### Selecting a crystal by minimum optical phonon frequency from crystals of space group P3m1

The goal is a minimum optical phonon frequency of 153.8 cm⁻¹, with a tolerance of 7.0 cm⁻¹. We go through 13 crystals of space group P3m1 one at a time and calculate the minimum optical phonon frequency with PBEsol in CP2K. Earlier calculations provide the following values of the mean nearest-neighbour distance for the candidates.

| candidate | mean nearest-neighbour distance (Å) |
|---|---|
| TaSi2B | 2.2921 |
| SrZn2AsP | 2.5986 |
| SiSn3 | 2.7021 |
| CdGeBiN | 2.2043 |
| WMoN2 | 1.9806 |
| NbVN2 | 1.8987 |
| CaGaSiH | 2.0749 |
| HfTi2CN2 | 2.1559 |
| HgZnTe2 | 2.7081 |
| TiSiC2 | 1.9168 |
| Zn4TeSeS2 | 2.3951 |
| TaGe2B | 2.3029 |
| Hg2SeS | 2.5899 |

The search draws on earlier results for crystals of space group P3m1, which show that a larger mean nearest-neighbour distance mostly comes with a lower minimum optical phonon frequency. A calculation on HgZnTe2 opens the search and returns 23.1 cm⁻¹. To bring the result up toward the target, we choose a smaller mean nearest-neighbour distance: HfTi2CN2 with 2.1559 Å, giving 146.6 cm⁻¹. From a straight line through the two latest points, the target lies at a mean nearest-neighbour distance of about 2.1237 Å. Among the rest, CaGaSiH with 2.0749 Å is closest. It returns 156.3 cm⁻¹. This crystal matches the target of 153.8 cm⁻¹, so no further candidate is needed.